**Tuning the band gap of ZnHgS2 (R3m) through the share of Hg replaced by Mg**

This section searches for the share of Hg replaced by Mg at which ZnHgS2 (R3m) has a band gap of 2.987 eV, within 0.100 eV. The runs use r2SCAN in VASP. Results are available for 0, 25, 50, 75 and 100 %, and nowhere in between.

First, at 75 %: 2.299 eV. At this point the value is too low. To find out which way to go, a run at 25 % is added, and it gives 1.250 eV. Since the result moved in the wrong direction, 100 %, on the other side, is tried next and gives 3.041 eV. This is within the tolerance, so the search ends here.